Finding the biaxial strain in the (0001) plane that gives SiO2 (P6_222) a chosen minimum direct gap

The goal is the biaxial strain in the (0001) plane at which SiO2 (P6_222) has a minimum direct gap of 5.822 eV, to within 0.005 eV. Each run uses PBEsol in GPAW. Calculations can be done for -2.4, -1.2, 0, +1.2 and +2.4 % and for no other setting.

Start at 0 %. This gives 5.773 eV. The result lies below the target. Which way to move is not yet clear, so a second run follows at +1.2 %. It gives 5.806 eV.

That is closer, yet still short of the target. So we continue to +2.4 % and get 5.819 eV. This is within the tolerance. The search ends.